Exercise: at which thickness of a film with (010) faces does the ionisation energy of Ga4Sb2AsP (Cm) reach 5.119 eV, within 0.008 eV? Calculations with HSE06@PBE in GPAW answer this. A separate method, PBEsol, was used to relax the structures first. The available settings are limited to 4.1, 6.2, 8.3 and 10.3 Å.

A first run at 10.3 Å yields 5.094 eV.

An end setting was used first and its value is too low. Only one side is left to search, and 8.3 Å comes next, with 5.115 eV.

This matches 5.119 eV within the tolerance, which ends the search.